Setting the mean nearest-neighbour distance of Ti3Al2Cu (P2/m) by adjusting the shear strain between [001] and [010]

At which shear strain between [001] and [010] does the mean nearest-neighbour distance of Ti3Al2Cu (P2/m) come to 2.6670 Å, within 0.0010 Å? This is determined here with LDA calculations carried out in SIESTA 5.4.2. The calculations are possible at the settings 0, +2.25, +4.5 and +6.75 % and at no others.

The initial run is made at 0 % and gives 2.6766 Å. With the first run at an extreme setting and its value too high, all remaining choices lay on one side. Of these, +2.25 % was taken next. Its result was 2.6733 Å. Drawing a straight line through the last two runs places the target near +6.5 %. The closest setting that can be used is +6.75 %, and there the result is 2.6483 Å. The target is enclosed by the runs at +2.25 % and +6.75 %. A calculation at +4.5 %, which lies between them, gives 2.6672 Å. With this result the target of 2.6670 Å is met within the tolerance, and the search ends.

The table below lists all of the runs described above, in the order in which they were carried out.

| strain (%) | mean nearest-neighbour distance (Å) |
|---|---|
| 0 | 2.6766 |
| 2.25 | 2.6733 |
| 6.75 | 2.6483 |
| 4.5 | 2.6672 |